One of 12 crystals of space group Cm is to be found whose band gap is 1.284 eV, to within 0.200 eV. HSEsol calculations in VASP 6.6.1 treat one candidate at a time. All calculations use structures relaxed earlier with LDA.

Each candidate's mean atomic mass, known in advance, is given below.

```
candidate,mean atomic mass (u)
ZnCd2Hg3Te6,138.13
Sc4ZrHfSi2O14,33.17
Zn5CdSe3S3,64.37
MgZn2S3,41.87
Cd4TeSe3,101.77
Zn5CdTeSe3S2,72.33
BaSrTi2O6,41.67
Y4ZrHfSi2O14,41.16
ZrHfIn4Si2O14,45.87
Zn4TeSe3,78.25
Si2Ge9Sn,69.05
MnHg2Te3,139.82
```

For crystals of space group Cm, a higher mean atomic mass has mostly gone with a smaller band gap in earlier results, and the choice follows this.

First candidate: Y4ZrHfSi2O14, with 6.329 eV. The result is above the target. A higher mean atomic mass is needed, so ZnCd2Hg3Te6 (138.13 u) comes next and gives 0.763 eV. Since the value is too low, the next candidate has a lower mean atomic mass: Cd4TeSe3, with 101.77 u. Result: 1.287 eV. The search is over: this is the crystal sought. Total: three runs.